Target: an elastic constant C11 of 245.6 GPa ± 10.0 GPa, sought among 11 crystals of space group I4_1/amd. Each candidate is a separate SevenNet-0 calculation in SevenNet.

Values of formation energy from earlier calculations are listed for every candidate below.

| candidate | formation energy (eV/atom) |
|---|---|
| ZrSiO4 | -3.1190 |
| HfO2 | -3.5859 |
| TiO2 | -3.0918 |
| HfNbO4 | -2.8751 |
| SnSiO4 | -2.1180 |
| ZrSiS4 | -0.9278 |
| CaZnO2 | -2.1490 |
| LuAsS4 | -0.7466 |
| BSbO4 | -1.7319 |
| HfSiO4 | -3.2281 |
| SnO2 | -1.6237 |

Earlier results for crystals of space group I4_1/amd show that those with a higher formation energy mostly have a lower elastic constant C11, and this guided the choice of candidates.

A first calculation for HfO2 returns 325.1 GPa. To bring the value down, a candidate with a higher formation energy is needed. HfNbO4, whose formation energy is -2.8751 eV/atom, gives 396.2 GPa. The result for HfNbO4 moved away from the target, against the rule of thumb, so formation energy does not decide the matter on its own. The search continues. With the result too high, the next choice is SnO2, which has a higher formation energy (-1.6237 eV/atom). The calculation gives 247.5 GPa. That matches 245.6 GPa closely enough, so the search stops after three runs.